### Selecting among crystals of space group Pm-3m that contain oxygen by Debye temperature

Among 14 crystals of space group Pm-3m that contain oxygen, one with a Debye temperature of 212 K, within 10 K, is sought. Calculations use MACE-MPA-0 in MACE 0.3.16, one candidate per run.

Mean atomic mass is already known for each candidate:

| candidate | mean atomic mass (u) |
|---|---|
| Hf4O | 145.99 |
| ZnCd3O4 | 58.33 |
| Ce3ZrO8 | 53.30 |
| Ca3ZnO4 | 31.20 |
| Sr3NiO4 | 48.19 |
| Ca3SiO | 32.86 |
| Y3GaO | 70.49 |
| Yb3SnO | 130.77 |
| Na3IO | 42.37 |
| CeZr3O8 | 45.15 |
| Ba3ZnO | 98.67 |
| MgCu3O4 | 34.87 |
| La3MgO | 91.41 |
| Ba3GeO | 100.12 |

Earlier results for crystals of space group Pm-3m that contain oxygen mostly pair a higher mean atomic mass with a lower Debye temperature. The next candidate is chosen on that basis.

1. Starting with Y3GaO, the calculated Debye temperature is 339 K.
2. To bring the value down, Ba3GeO (mean atomic mass 100.12 u, so higher) is tried: 214 K.

That meets the target within the tolerance. This crystal is the one sought, and the search ends here.